Finding the strain along [11-20] under uniaxial stress that gives WS2 (P6_3/mmc) a chosen minimum direct gap

At what strain along [11-20] under uniaxial stress does the minimum direct gap of WS2 (P6_3/mmc) come to 1.726 eV, within 0.008 eV? Calculations with RPBE in GPAW answer this. For the geometry, we relied on structures that had already been relaxed with PBE+D3(BJ). The available settings are limited to 0, +1, +2 and +3 %.

The first run, at +3 %, gives 1.665 eV.

The first run already used a setting at one end of the range, and its result came out too low. That leaves only the settings on one side, so the next run uses +2 %, which gives 1.724 eV.

The result is close enough to the target, so we are done after two runs.